Transverse speed of sound among crystals that contain scandium

The question considered here is which of 10 crystals that contain scandium has a transverse speed of sound of 5.28 km/s, within 0.10 km/s. The transverse speed of sound is calculated for one candidate at a time with PET-OMAD-S in UPET 0.3.1. The candidates, together with their known mean atomic mass, are as follows:

| candidate | mean atomic mass (u) |
|---|---|
| ScRh (CsCl type) | 74 |
| Sc3AlGaN5 (Cm) | 30 |
| Sc3TiRu4 (Im-3m) | 73 |
| LuScInN3 (Imm2) | 63 |
| Sc3C2I (P-3m1) | 48 |
| Sc5GaAs6 (P4/mmm) | 62 |
| YSc2N3 (I4/mmm) | 37 |
| ScPb3S4 (Pm-3m) | 99 |
| Sc3HfN4 (Pm-3m) | 46 |
| Sc2AlInN4 (P4/mmm) | 36 |

For crystals that contain scandium, previous results indicate that the transverse speed of sound is mostly lower where the mean atomic mass is higher. The choice of the next candidate is based on this trend.

For Sc5GaAs6, the first candidate, the calculation yields 2.86 km/s.

The value lies below the target. The search therefore turns to Sc3AlGaN5, whose mean atomic mass of 30 u is lower, and obtains 5.30 km/s.

Since this result is within the tolerance, the crystal in question is the one looked for.